PBE calculations in VASP locate the strain along [0001] under uniaxial stress that gives K3Au3Sb2 (R-3m) a minimum direct gap of 1.05 eV, within 0.01 eV. The available runs cover -1.5, -0.75, 0, +0.75 and +1.5 % and no settings in between.

At 0 %, the first run yields 1.10 eV. With the value too high and only one run done, we test +0.75 % to find the direction. It returns 1.13 eV.

The straight line through the two latest runs hits the target at about −1.25 %. We take −1.5 %, the nearest setting, and obtain 1.05 eV. The result lies within the tolerance, which ends the search after three runs.